The search covers 11 crystals of space group P2/m. Its aim is a transverse speed of sound of 2.65 km/s, within 0.05 km/s. Each step is one calculation with SevenNet-0 in SevenNet 0.13.0. The volume per atom of every candidate is known from earlier calculations. It is listed below.

\begin{tabular}{lr}
\hline
candidate & volume per atom (Å³) \\
\hline
Fe2Ni4CuPt & 11.83 \\
Mn3Al6NiCu2 & 12.92 \\
Pb6SeS5 & 27.61 \\
TaNb3S8 & 20.88 \\
Co3Ni4Ag & 11.74 \\
In6Co2CuAu3 & 20.75 \\
Mn3ZnF8 & 13.40 \\
Zr2HfN3 & 12.10 \\
TaW2Mo & 16.61 \\
La4SeSO4 & 20.42 \\
ZrHf2NbN4 & 11.73 \\
\hline
\end{tabular}

The choice of candidate follows a rule for crystals of space group P2/m. In earlier results, a larger volume per atom mostly came with a lower transverse speed of sound. The calculation for Zr2HfN3 comes first. Its transverse speed of sound is 3.27 km/s. The value is too high. The search moves to a larger volume per atom. For TaW2Mo, with 16.61 Å³, the result is 1.65 km/s. If the last two results are joined by a straight line, the target corresponds to a volume per atom of roughly 13.83 Å³. Among those not yet calculated, Mn3ZnF8 (13.40 Å³) is nearest, and the result is 2.60 km/s. The crystal matches the target within the tolerance. No further candidates are needed.